**The share of Mo replaced by W required for a prescribed volume per atom in Au3Pt3Mo2 (P4mm)**

The aim is to find the share of Mo replaced by W at which the volume per atom of Au3Pt3Mo2 (P4mm) equals 16.407 Å³ to within 0.020 Å³. I use EAM calculations carried out with LAMMPS. Calculations were feasible at 0, 25, 50, 75 and 100 % and at no other setting.

I start at 100 % and obtain 16.769 Å³. I began at an extreme of the setting range and obtained a value above the target. That left settings on one side only, and I continued with 50 %, which yielded 16.602 Å³. The last step went in the right direction but not far enough, so I continue to 25 %. This gives 16.530 Å³. The last step helped but did not go far enough. A run further on, at 0 %, yields 16.410 Å³. This is close enough to 16.407 Å³ to meet the tolerance, and I stopped there.